**A target band gap among crystals of space group C2/m**

Target: a band gap of 1.86 eV, within 0.20 eV, among 13 crystals of space group C2/m. Candidates are computed one by one using HSE06 in VASP. All crystal structures had been relaxed with PBEsol before these calculations. The mean atomic mass is already known for all candidates:

| candidate | mean atomic mass (u) |
|---|---|
| Al2NiS4 | 34.41 |
| BiTeS | 122.88 |
| Pb2OF5 | 65.67 |
| LiMnS2 | 31.50 |
| YAlInN3 | 45.45 |
| WAs2 | 111.23 |
| SnSiO4 | 35.13 |
| Sc3Al2InN6 | 32.31 |
| SiSn3Se8 | 84.67 |
| GeSnTe2 | 111.63 |
| LiO | 11.47 |
| Cs4NiPdAs4 | 99.64 |
| Ba3Ta4Pb3S16 | 87.32 |

Earlier results show that, for crystals of space group C2/m, the band gap is mostly smaller when the mean atomic mass is higher. This guides which candidate comes next.

1. The search begins with Al2NiS4, at 2.50 eV.
2. Above the target, hence YAlInN3 next, whose mean atomic mass of 45.45 u is higher. Result: 2.64 eV.
3. Contrary to the rule of thumb, YAlInN3 moved the result away from the target. The mean atomic mass alone does not decide, and the search continues. Since the value is too high, we pick Pb2OF5 with its higher mean atomic mass (65.67 u) and obtain 1.83 eV.

That matches 1.86 eV within tolerance, and this crystal is the one looked for, found after three runs.